The aim is to find the strain along [100] under uniaxial stress at which TiAlCoPt (Pmmm) has a volume per atom of 13.515 Å³ to within 0.004 Å³. Each run is a PBEsol calculation in VASP. No settings other than -2, -1, 0, +1 and +2 % can be run.

A first calculation at +2 % returns 13.553 Å³.

The current value is too high. It is known that stretching a crystal usually gives it more volume. Accordingly, +1 % comes next and yields 13.516 Å³.

That matches the target of 13.515 Å³ within the tolerance, and the search stops here.